The task is to find which of 12 crystals that contain phosphorus has a shear modulus of 91 GPa, within 3 GPa. We calculate the shear modulus for one candidate at a time with LDA in SIESTA. The table below lists the formation energy of each candidate, taken from earlier calculations.

<table>
<tr><th>candidate</th><th>formation energy (eV/atom)</th></tr>
<tr><td>In3AuP2Te2 (P-4m2)</td><td>−0.0877</td></tr>
<tr><td>BaPb2P2 (P-3m1)</td><td>−0.3677</td></tr>
<tr><td>TiP (rock salt)</td><td>−1.2284</td></tr>
<tr><td>In4SbP3 (P-43m)</td><td>−0.1333</td></tr>
<tr><td>Zr2PC (P4/mmm)</td><td>−0.9893</td></tr>
<tr><td>Al4AsP3 (P-43m)</td><td>−0.5815</td></tr>
<tr><td>In4Sb3P (P-43m)</td><td>−0.0859</td></tr>
<tr><td>NaCaP (P-62m)</td><td>−0.8944</td></tr>
<tr><td>Al2PN (R3m)</td><td>−0.8884</td></tr>
<tr><td>AlB2PN2 (Cm)</td><td>−0.7581</td></tr>
<tr><td>In2BiP (P-4m2)</td><td>−0.0041</td></tr>
<tr><td>CsNa2P (Heusler)</td><td>−0.3040</td></tr>
</table>

We can use a trend from earlier results here. For crystals that contain phosphorus, those with a higher formation energy mostly have a lower shear modulus.

First we calculate AlB2PN2 and get 59 GPa.

Too low. We pick TiP, whose formation energy is lower at −1.2284 eV/atom, and obtain 93 GPa.

That matches the target within the tolerance, and the search ends with this crystal.